**Looking through crystals that contain oxygen for a target value of onset of strong absorption**

Goal: among 11 crystals that contain oxygen, find one with an onset of strong absorption of 8.720 eV (tolerance 0.090 eV). Each candidate is calculated separately in VASP 6.6.1 at the r2SCAN level. Earlier calculations give the band gap of each candidate:

```
candidate,band gap (eV)
LiVO3 (R-3),2.90
ZnGa2In2CdO8 (Pm),1.41
Li3NbO4 (I-43m),4.46
CaTa2Bi2O9 (I4/mmm),2.62
GeSiO3 (cubic perovskite),2.83
Li2TaBiO6 (R3),2.05
BeO (P4_2/mnm),8.05
GdGaO3 (cubic perovskite),2.83
Y2TaNbO8 (P2),4.03
Mn3MoO6 (R-3),0.28
Sc2AlAg3O6 (C2/m),2.27
```

Choice of candidate uses a trend from earlier results: among crystals that contain oxygen, those with a larger band gap mostly have a higher onset of strong absorption. For CaTa2Bi2O9, taken first, the onset of strong absorption is 4.061 eV. The result is below target. Next comes BeO, whose band gap is larger at 8.05 eV, and it gives 8.777 eV. Close enough to 8.720 eV, so this crystal is the answer. Stopped after two runs.